### Finding the biaxial strain in the (001) plane that gives Si4GeSn3 (Cm) a chosen volume per atom

Here the task is to find the biaxial strain in the (001) plane that brings the volume per atom of Si4GeSn3 (Cm) to 25.36 Å³, with a tolerance of 0.06 Å³. The runs are done with PBEsol in VASP. Keep in mind that the only settings I am able to compute are -4.5, -3, -1.5 and 0 %.

Starting at −4.5 %, I find 24.03 Å³.

Since the value is too low and stretching a crystal usually gives it more volume, I shift to −3 %. The result there is 24.47 Å³.

A linear estimate based on the last two runs points to about 0.0 %. At 0 %, the nearest available setting, the result is 25.32 Å³.

That is within the tolerance, so I stop here.